The question is which of 8 crystals of two elements reaches a minimum direct gap of 4.3 eV, to within 0.1 eV. Each candidate is calculated in turn using revPBE+D3(BJ) in VASP 6.6.1. Before these calculations, the structures were relaxed with a different method, PBEsol. Each candidate's mean atomic mass is known in advance and is given in the following table.

```
candidate	structure	mean atomic mass (u)
In2O3	R-3c	56
ZnSe	zinc blende	72
Ga2O3	C2/m	37
Si3N4	I-43d	20
Si3N4	P6_3/m	20
Rb3Sb	P6_3/mmc	95
Ge3N4	P6_3/m	39
GaP	R-3m	50
```

The next candidate was chosen using a trend from earlier results for crystals of two elements: a higher mean atomic mass mostly goes with a smaller minimum direct gap.

For the first candidate, Ge3N4, the result is 2.0 eV. The value lies below the target. The next candidate, Si3N4 (I-43d), has a lower mean atomic mass of 20 u and gives 4.3 eV. This crystal is therefore the one the search was looking for.